## Selection among crystals of space group P3m1 by transverse speed of sound

Among 13 crystals of space group P3m1 we look for a crystal whose transverse speed of sound is 3.6 km/s to within 0.1 km/s. Each candidate is calculated separately with PET-OMat-S, using UPET.

Values of volume per atom, known from earlier calculations, are as follows for each candidate.

```
candidate  volume per atom (Å³)
Hg2TeSe                    33.9
CdSnP2                     26.6
Ta4WCN4                    10.9
Cd2TeSe                    33.1
HgCdSe2                    30.4
CdSnSb2                    36.5
Cd2HgTe2S                  33.0
Si2Ge3Pb                   25.3
HfWSi                      18.0
TiAl3Co                    15.9
BeCdHgSe3                  25.7
MgPbTeSe                   37.6
Zn2TeSe                    26.6
```

For crystals of space group P3m1, earlier results suggest that a larger volume per atom usually comes with a lower transverse speed of sound, so the choice follows that trend.

First, Hg2TeSe is calculated, with a transverse speed of sound of 1.3 km/s. The last value is too low. Choosing a smaller volume per atom leads to Ta4WCN4, with a volume per atom of 10.9 Å³, which gives 3.6 km/s. Since this value is within the tolerance of the target, the crystal is the one sought, found after two runs.